In this example we search for a value of the biaxial strain in the (0001) plane. At that value, the mean nearest-neighbour distance of MnSnO3 (R-3) should be 2.050 Å, give or take 0.001 Å. We use r2SCAN in VASP for every run. Keep in mind that only a few settings are available. They are -2.25, -1.5, -0.75 and 0 %.

First we try 0 %. We obtain 2.062 Å. The current value is too high. Here the physics helps, since stretching a crystal usually moves its atoms apart. The next setting is therefore −1.5 %. It gives 2.050 Å. This result is within the tolerance. No more runs are needed.